# Searching crystals of space group R-3m for a given transverse speed of sound

Problem: find a crystal among 9 crystals of space group R-3m with a transverse speed of sound of 2.32 km/s, within 0.07 km/s. Method: calculate the transverse speed of sound with PET-OMAD-S in UPET, candidate by candidate. We begin from earlier calculations, which give the following volume per atom for the candidates.

| candidate | volume per atom (Å³) |
|---|---|
| K3Cu3Sb2 | 27.006 |
| NaLaS2 | 24.998 |
| ScGaIn2N4 | 11.433 |
| LiRhO2 | 9.315 |
| RbLaS2 | 29.733 |
| CdSn3Se4 | 25.310 |
| InAlN2 | 10.376 |
| CaCN2 | 14.267 |
| K4BeP2 | 31.271 |

In crystals of space group R-3m, as earlier results show, the transverse speed of sound is mostly lower where the volume per atom is larger. This points to which candidate to take. For the first candidate, RbLaS2, the calculation gives 2.12 km/s. The result is below the target. We therefore turn to a crystal with a smaller volume per atom, namely CdSn3Se4 (25.310 Å³), and obtain 1.77 km/s. The rule of thumb fails for CdSn3Se4, whose result moved away from the target. So the volume per atom is not the whole story. We continue the search. Since the value is too low, we choose NaLaS2, whose volume per atom is smaller, at 24.998 Å³. Its result is 2.31 km/s. No further crystals need to be checked, since this one is within the tolerance of the target.